Which of 11 crystals that contain selenium reaches a minimum direct gap of 0.67 eV, within 0.07 eV? Each candidate is calculated in turn with r2SCAN in GPAW. The crystal structures had been relaxed beforehand with r2SCAN+D3(BJ).

The candidates and their known mean atomic mass are these:

```
candidate    structure  mean atomic mass (u)
SnSe2        CdI2 type                  92.2
Al2TeSe          P-3m1                  65.1
ZnSe       zinc blende                  72.2
Ga2TeSe          P-3m1                  86.5
AlSe            P6_3mc                  53.0
SeO2              Aea2                  37.0
GeSn3Se8         P-3m1                  88.4
GaTlTeSe           R3m                 120.2
In2TeSe          P-3m1                 109.1
NbSeSBr2          C2/m                  72.7
ZnSe            P4/nmm                  72.2
```

Earlier results for crystals that contain selenium show that those with a higher mean atomic mass mostly have a smaller minimum direct gap. The choice of candidate follows this rule. Starting with ZnSe (P4/nmm), the result is 2.09 eV. Too high. Moving to a higher mean atomic mass, the next candidate is GaTlTeSe (120.2 u), which gives 0.30 eV. The last two results, joined by a straight line, point to a mean atomic mass of about 110.3 u. Of the remaining crystals, In2TeSe, with 109.1 u, is closest and gives 0.62 eV. The crystal sought is thus found, its value meeting the target of 0.67 eV within the tolerance.